# Search among crystals of space group Cm for a target volume per atom

We searched 13 crystals of space group Cm for one with a volume per atom of 25.7 Å³ (within 0.6 Å³). Candidates were calculated one after another with PBE+D3(BJ) in the unnamed code. For each candidate, the mean atomic mass was known beforehand:

```
candidate      mean atomic mass (u)
Re3MoTe3Se2S3                107.63
WMo3S8                        60.68
Al6TeSe2S3                    45.30
BiSb3Te2Se3S                 109.84
Ga6TeSe2S3                    66.67
AlB5AsN5                      18.83
VWMo2S6O2                     54.25
Bi2Sb2Te5Se                  137.85
InBi4SbTe9                   148.06
GaSb3Te2Se3S                  95.92
TaSnTe2Se2                   118.80
Ta2PdSe3S3                    89.05
In6TeSe2S3                    89.22
```

Earlier results for crystals of space group Cm showed that those with a higher mean atomic mass mostly have a larger volume per atom. This guided the choice of candidates. The search began with Re3MoTe3Se2S3. Its volume per atom was 20.3 Å³. This was too low, so a crystal with a higher mean atomic mass came next: Bi2Sb2Te5Se, whose mean atomic mass is 137.85 u. It gave 31.7 Å³. The last two results, on a straight line, pointed to a mean atomic mass of about 121.94 u. Among those left, TaSnTe2Se2 (118.80 u) was nearest. Its result was 25.6 Å³. This crystal met 25.7 Å³, which ended the search after three runs.